This section searches 12 films with (101) faces that contain oxygen for a band gap of 3.162 eV within 0.200 eV. Each candidate is calculated in turn with PBEsol in the unnamed code. The table below collects the mean nearest-neighbour distance of every candidate from earlier calculations.

| candidate | crystal structure | film | mean nearest-neighbour distance (Å) |
|---|---|---|---|
| TiO2(101) | I4_1/amd | 3.5 Å | 1.83 |
| Zr5Se2O8(101) | – | 15 Å, Se at the surface | 2.18 |
| TlNi2SO(101) | – | 7 Å, O at the surface | 2.12 |
| HfO2(101) | P4_2/nmc | 8.8 Å | 2.07 |
| Ba3Sc2O6(101) | I4/mmm | 12.1 Å | 2.18 |
| ZrO2(101) | P4_2/nmc | 8.8 Å | 2.07 |
| Ba3Lu2O6(101) | I4/mmm | 8.4 Å | 2.23 |
| LaNbO4(101) | I4_1/a | 14.6 Å | 1.95 |
| CaWO4(101) | I4_1/a | 4.7 Å | 1.85 |
| TeO2(101) | P4_12_12 | 4.1 Å | 1.91 |
| SiO2(101) | P4_12_12 | 4.1 Å | 1.63 |
| Zr5S2O8(101) | – | 15 Å, S at the surface | 2.16 |

The choice follows a trend from earlier results for films with (101) faces that contain oxygen: where the mean nearest-neighbour distance is larger, the band gap is mostly smaller.

1. We calculate Ba3Sc2O6(101) first and obtain 2.543 eV.
2. To bring the result up, we take a crystal with a smaller mean nearest-neighbour distance, namely TlNi2SO(101) at 2.12 Å. Its result is 0.000 eV.
3. The result for TlNi2SO(101) goes against the rule of thumb and away from the target, showing that the mean nearest-neighbour distance does not settle the question alone. Since the result is too low, the next candidate has a smaller mean nearest-neighbour distance. We choose TiO2(101) (1.83 Å) and obtain 3.101 eV.

We reach the target with TiO2(101), at 3.101 eV, after three runs.